The search covers 14 crystals that contain hafnium and looks for a formation energy of -2.8581 eV/atom within 0.1000 eV/atom. Each candidate is calculated in turn with PBE in Quantum ESPRESSO.

Earlier calculations give the volume per atom of each candidate:

```
candidate      structure  volume per atom (Å³)
ZrHf3CN3             R3m                12.082
Sr2Hf2Pb2Bi           Cc                30.718
HfN          zinc blende                14.807
YHfNi4             F-43m                14.632
KHf2BiO6          P4/mmm                14.041
ZrHfC2            P4/mmm                12.818
Na3HfF8             Cmcm                16.337
HfSi2Ge3            P3m1                24.111
ScHf4N5             I4/m                11.639
HfTaO4              R-3m                10.670
ZrHf2GeO8           Amm2                11.289
NaHf2CuSe5          Cmcm                24.424
Zr3Hf2N5            R-3m                11.964
HfPd2             I4/mmm                17.178
```

Among crystals that contain hafnium, earlier results show that a larger volume per atom mostly goes with a higher formation energy. This guides the choice of candidates.

1. YHfNi4 comes first and gives -0.3986 eV/atom.
2. This is too high, so the next candidate has a smaller volume per atom: HfTaO4, with 10.670 Å³. It gives -2.8111 eV/atom.

The crystal therefore meets the target -2.8581 eV/atom, which completes the search.